Selecting from crystals that contain copper by minimum optical phonon frequency

The task was to identify, among 12 crystals that contain copper, a crystal with a minimum optical phonon frequency of 173 cm⁻¹ ± 5 cm⁻¹. I calculated candidates one by one using LDA in GPAW.

The bulk modulus of each candidate is known from earlier calculations and is listed below.

| candidate | bulk modulus (GPa) |
|---|---|
| NiCu2Ag (P4/mmm) | 185 |
| NbAlCu2 (Heusler) | 179 |
| AlInCu2O4 (C2/m) | 173 |
| Al2CuIr (P4/mmm) | 192 |
| SrCu2Se2 (I4/mmm) | 76 |
| CuBTe2 (I-42d) | 87 |
| Al2CoCu (P4/mmm) | 172 |
| TiAlCu (I4mm) | 144 |
| Cu3PSe4 (P-43m) | 81 |
| GaCu2BSe4 (I-4) | 92 |
| NaCuSe (P4/nmm) | 52 |
| AlNiCu (Imm2) | 182 |

Earlier results for crystals that contain copper show that those with a higher bulk modulus mostly have a higher minimum optical phonon frequency. I use this to guide the choice.

My first calculation was for AlNiCu. It gave 186 cm⁻¹.

Since the value exceeds the target, I took AlInCu2O4, whose bulk modulus is lower at 173 GPa. The result was 107 cm⁻¹.

Since the value falls short of the target, I took NbAlCu2, whose bulk modulus is higher at 179 GPa. The result was 147 cm⁻¹.

The search closes without a match. Judging by the guiding rule and what I have computed so far, the bulk modulus of the wanted crystal should be between 179 GPa and 182 GPa. Among the candidates I have not yet tried, none lies in this window. The nearest value I obtained was AlNiCu's, at 186 cm⁻¹.